**Finding a crystal with a chosen maximum gap near the Fermi level among arsenic-doped crystals**

There are 14 arsenic-doped crystals to choose from. We look for one with a maximum gap near the Fermi level of 1.598 eV, within 0.050 eV. The maximum gap near the Fermi level is calculated with PBE+D3(BJ) in GPAW, one candidate at a time.

The table below lists the change in volume per atom of each candidate from earlier calculations.

| candidate | crystal structure | defect | change in volume (%) |
|---|---|---|---|
| W2TeS3 | P3m1 | As-doped, cell of 24 atoms | -0.1 |
| Ga3InSe2S2 | P3m1 | As-doped, cell of 32 atoms | -0.5 |
| W3MoSe3S5 | P3m1 | As-doped, cell of 36 atoms | -0.7 |
| WMoSeS3 | P3m1 | As-doped, cell of 36 atoms | -0.6 |
| Mo2Se3S | Pmn2_1 | As-doped, cell of 24 atoms | -1.3 |
| Ga2BiSbTe6 | P1 | As-doped, cell of 30 atoms | -2.7 |
| WTeS | P-3m1 | As-doped, −2.25% biaxial strain in the (0001) plane, cell of 24 atoms | -1.5 |
| AlGa3P4 | P-4m2 | As-doped, cell of 32 atoms | 0.7 |
| Sn2SeS3 | P3m1 | As-doped, +1% biaxial strain in the (0001) plane, cell of 24 atoms | -3.1 |
| Ga2TeSe | R3m | As-doped, −1% biaxial strain in the (0001) plane, cell of 28 atoms | -1.8 |
| GaP | zinc blende | As-doped, cell of 32 atoms | 0.7 |
| GaInSeS | R3m | As-doped, cell of 28 atoms | -0.8 |
| WMoS4 | R3m | As-doped, +1% biaxial strain in the (0001) plane, cell of 24 atoms | -1.7 |
| HfSnSeS3 | P3m1 | As-doped, cell of 24 atoms | -1.1 |

Earlier results for arsenic-doped crystals show a trend. Those with a larger change in volume per atom mostly have a larger maximum gap near the Fermi level. We use this to choose the next candidate.

1. First comes As-doped HfSnSeS3. The calculated maximum gap near the Fermi level is 0.245 eV.
2. This is too low. So we pick a crystal with a larger change in volume per atom: As-doped AlGa3P4, with 0.7 %. It gives 1.579 eV.

The result is close enough to the target. This crystal is the answer.